Tuning the shortest interatomic distance of Sn (diamond) by biaxial strain in the plane normal to [111]

This exercise finds the biaxial strain in the plane normal to [111] giving Sn (diamond) a shortest interatomic distance of 2.867 Å, within 0.002 Å. All runs are PBE calculations in the unnamed plane-wave code. Only the settings -2.5, -2.08, -1.67, -1.25, -0.83, -0.42, 0, +0.42, +0.83, +1.67, +2.08 and +2.5 % are available for runs.

At +2.5 %, the first calculation yields 2.891 Å.

So far the result is too high. We know that stretching a crystal usually moves its atoms apart. This points to +2.08 % as the next setting, which gives 2.890 Å.

The last step went the right way but not far enough. The next run, at +1.67 %, gives 2.888 Å.

The linear estimate from the last two runs is about -2.63 %. We use the closest setting, -2.5 %, and get 2.841 Å.

A straight line through the last two points hits the target at about -0.19 %. At 0 %, the closest available, we obtain 2.882 Å.

From the last two runs, a linear estimate gives roughly -0.91 %. The nearest setting is -0.83 %, with a result of 2.868 Å.

The value is close enough to the target, so the search ends after six runs.